Calculations with PET-OMAD-S in UPET are used to find the share of Sb replaced by Bi that brings the entropy at 298 K of MgAgSb (half-Heusler) to 43.54 J/(K·mol of atoms), within 0.20 J/(K·mol of atoms). Calculations can be done at 0, 25, 50, 75 and 100 % and at no other setting.

At 100 %, the first run gives 44.31 J/(K·mol of atoms).

A value that is too high at the outermost setting leaves a single direction open. The search therefore continues with 75 % and obtains 43.40 J/(K·mol of atoms). With this value the target of 43.54 J/(K·mol of atoms) is met, and no further run is needed.